**Finding the pressure for a set density in Al2AsP (Cm)**

The search varies the pressure until the density of Al2AsP (Cm) matches 3.11 g/cm³ within 0.01 g/cm³, using PBEsol in GPAW. Only the settings 0, 1.5, 3 and 6 GPa are available for this search.

At 0 GPa, the first calculation gives 3.06 g/cm³. The value so far is too low. Since pressure raises the density, the search moves to 1.5 GPa, which gives 3.11 g/cm³. With this result inside the tolerance, the search concludes after two runs.